Among 11 crystals that contain antimony, the aim is to find one with a Debye temperature of 372 K, within 10 K, by calculating the Debye temperature with PBEsol in Quantum ESPRESSO 7.5 for one candidate after another.

The table below summarises the mean nearest-neighbour distance of the candidates, known from earlier calculations.

| candidate | mean nearest-neighbour distance (Å) |
|---|---|
| HfIrSb (half-Heusler) | 2.7177 |
| InSb (wurtzite) | 2.8202 |
| MgPtSb (half-Heusler) | 2.7165 |
| InAlSb2 (P3m1) | 2.7061 |
| AlB2SbP2 (P3m1) | 2.1187 |
| Sc4NiPd3Sb4 (P-43m) | 2.6598 |
| Ga4SbP3 (P-43m) | 2.4093 |
| Al4SbAs2P (Pmm2) | 2.4422 |
| B3SbAs2 (P3m1) | 2.0877 |
| GaBSbAs (R3m) | 2.2214 |
| B2SbAs (R3m) | 2.1162 |

Among crystals that contain antimony, a larger mean nearest-neighbour distance has mostly gone with a lower Debye temperature in earlier results, and this guides the search.

The first candidate is B3SbAs2, and its Debye temperature comes out as 585 K. Next, because the value is too high, comes Al4SbAs2P, whose mean nearest-neighbour distance of 2.4422 Å is larger. Its result is 375 K. The crystal thus meets the target within the tolerance, and the search ended.